### Adjustment of pressure to reach a target lattice parameter a in ZrTi5 (P-6m2)

The aim is to determine at which pressure the lattice parameter a of ZrTi5 (P-6m2) reaches 2.90 Å, within 0.01 Å. This is addressed with calculations at the r2SCAN level in VASP. Calculations are available only at 0, 5, 10 and 20 GPa.

The search begins at 0 GPa, where the result is 2.98 Å.
Pressure usually shortens the lattice parameters, as is known. As the value so far is too high, the search continues with 5 GPa, which produces 2.94 Å.
A straight line through the last two runs reaches the target at about 10.0 GPa. The nearest available setting lies at 10 GPa, where the result is 2.90 Å.
This satisfies the tolerance. The search therefore ends, having required three runs in total.